### Finding the biaxial strain in the (001) plane at which Ga2SbAs (P-4m2) reaches a given mean nearest-neighbour distance

For Ga2SbAs (P-4m2), the mean nearest-neighbour distance depends on the biaxial strain in the (001) plane. Using r2SCAN in GPAW 26.7.0, we search for the biaxial strain in the (001) plane that gives 2.541 Å, within 0.003 Å. Consider only -2.4, -1.2, 0, +1.2 and +2.4 %, since runs at any other setting are not possible here.

The run at 0 % returns 2.530 Å. The current result is too low. It is known that stretching a crystal usually moves its atoms apart. The search therefore moves to +2.4 %, which gives 2.555 Å. The line through the two most recent results meets the target at roughly +1.1 %. Rounded to an available setting, this is +1.2 %, giving 2.542 Å. Since this agrees with the target 2.541 Å within the tolerance, the search stops here.